### Picking a crystal with a set volume per atom from crystals that contain gallium

The question is which of 15 crystals that contain gallium has a volume per atom of 22.0 Å³, within 0.7 Å³. To answer it, the volume per atom is calculated with PET-MAD-S 1.6 in UPET, one candidate after the other. Already available for all candidates is the mean atomic mass, shown in the table.

```
candidate     structure  mean atomic mass (u)
Sc2GaN3            Immm                    34
Y2GaBN4              Pm                    39
Al2Ga2AsP3         Fmm2                    45
Al2GaN3           P-3m1                    28
Ga2TeSe          P4/mbm                    87
Ga3BP4            P-43m                    43
Al2GaSbAs2         P3m1                    66
ScGa4In3N8           P1                    49
Ga3InP4           P-4m2                    56
AlGaInAs3        C222_1                    73
AlGaIn4N6          P3m1                    53
Ga4SbP3           P-43m                    62
GaB5P6             P31m                    26
Al5Ga3Sb4As4         Cm                    71
Ga2O3              R-3c                    37
```

For crystals that contain gallium, earlier results suggest that the mean atomic mass and the volume per atom tend to rise together. Candidates with a higher mean atomic mass are therefore expected to have a larger volume per atom.

We start with Al2GaN3, which gives 8.6 Å³.

The result lies below the target. The next candidate therefore has a higher mean atomic mass: Al2GaSbAs2, at 66 u, which gives 25.0 Å³.

Since the value is too high, we turn to Ga3InP4, with a lower mean atomic mass of 56 u. The result is 21.5 Å³.

This crystal meets the target within the tolerance, which ends the search after three runs.